Which of these 12 crystals of three elements has a minimum direct gap of 3.591 eV, within 0.070 eV? I calculate the minimum direct gap one candidate at a time, with r2SCAN in VASP. All structures had been relaxed with PBE+D3(BJ) first. Known mean atomic mass for all candidates:

\begin{tabular}{lrr}
\hline
candidate & structure & mean atomic mass (u) \\
\hline
VOF3 & Pnc2 & 24.8 \\
Al3B5N8 & Pm & 15.4 \\
AlB5N6 & Amm2 & 13.8 \\
Ga4Se3S & R3m & 68.5 \\
Zr2SeS3 & R3m & 59.6 \\
GaIn2Se3 & C2/m & 89.4 \\
CuSbTe2 & Pnma & 110.1 \\
BiSeCl & Pnma & 107.8 \\
TaVO5 & P2\_1/m & 44.6 \\
W4Se7S & P3m1 & 110.0 \\
ZrSeS & P2\_1/m & 67.4 \\
In3Se2S & Cm & 89.1 \\
\hline
\end{tabular}

I rely on a trend seen in earlier results for crystals of three elements: a higher mean atomic mass usually means a smaller minimum direct gap.

I start with Ga4Se3S. Its minimum direct gap comes out at 1.378 eV. That is below the target. Next is AlB5N6, with a lower mean atomic mass of 13.8 u. Result: 3.612 eV. That matches 3.591 eV, so the search ends here.